This search covers 9 selenium-doped crystals that contain phosphorus. The goal is a substitution energy of 0.458 eV within 0.050 eV, and candidates are calculated one after another using PBEsol in GPAW.

The distances to the site's neighbours of the candidates, known from earlier calculations, are as follows:

| candidate | crystal structure | defect | mean distance to neighbours (Å) |
|---|---|---|---|
| Cd2PCl | R3m | Se-doped, +2.4% biaxial strain in the (0001) plane, cell of 28 atoms | 2.6569 |
| LiFeP | P4/nmm | Se-doped, cell of 24 atoms | 2.2960 |
| Ge4P2BrCl | – | Se-doped, sheet, cell of 32 atoms | 2.4615 |
| Al3SbAsP | P3m1 | Se-doped, cell of 24 atoms | 2.5952 |
| Al2InAsP2 | P3m1 | Se-doped, cell of 24 atoms | 2.6308 |
| KTiPBr2 | P-6m2 | Se-doped, cell of 35 atoms | 2.5200 |
| NbP | Imm2 | Se-doped, +0.75% biaxial strain in the (100) plane, cell of 36 atoms | 2.5738 |
| Al4SbAs2P | Pmm2 | Se-doped, cell of 32 atoms | 2.5573 |
| PH4F | P6_3mc | Se-doped, cell of 36 atoms | 1.5244 |

For selenium-doped crystals that contain phosphorus, previous results indicate that the substitution energy mostly falls as the distance to the site's neighbours rises: a larger distance to the site's neighbours tends to mean a lower substitution energy. The choice of candidate follows this trend.

Run 1: Se-doped Al2InAsP2, giving 0.397 eV.

To bring the value up toward the target, we try a smaller distance to the site's neighbours. Se-doped Al3SbAsP, at 2.5952 Å, gives 0.356 eV.

With Se-doped Al3SbAsP, the value moved further from the target, which the rule of thumb did not predict. Distance to the site's neighbours alone is not enough, so we keep searching. Since the value is too low, the next choice is Se-doped NbP, whose distance to the site's neighbours of 2.5738 Å is smaller. It yields 0.442 eV.

This crystal meets the target of 0.458 eV within the tolerance, so it is the one we were looking for, found after three runs.